Band gap among crystals of space group C2/m

The aim is to identify, among 12 crystals of space group C2/m, a crystal whose band gap is 4.3 eV within 0.1 eV. Calculations with PBEsol in VASP 6.6.1 are performed on one candidate at a time. The table below lists the formation energy of every candidate, taken from earlier calculations.

| candidate | formation energy (eV/atom) |
|---|---|
| Y2Cu3BiO6 | −1.935 |
| Al3Cu3Ir2 | −0.417 |
| LaCoP3 | −0.527 |
| Zn2GePb2O8 | −1.181 |
| YAl4N5 | −1.337 |
| SrCaNi4As4 | −0.706 |
| ZrSiO4 | −3.075 |
| TiVSi4 | −0.524 |
| AlFeBi2O6 | −1.667 |
| YSc2AlN4 | −1.698 |
| In2Cu3RhO6 | −1.029 |
| YGa3Cu4O8 | −1.587 |

Earlier results for crystals of space group C2/m show that those with a higher formation energy mostly have a smaller band gap, and this tendency guides the choice of candidates.

1. For LaCoP3, the first candidate, the band gap is found to be 0.0 eV.
2. The value lies below the target. The next candidate is therefore ZrSiO4, with a lower formation energy of −3.075 eV/atom, and its calculation yields 4.3 eV.

With this value the search is complete, as this crystal meets the requirement.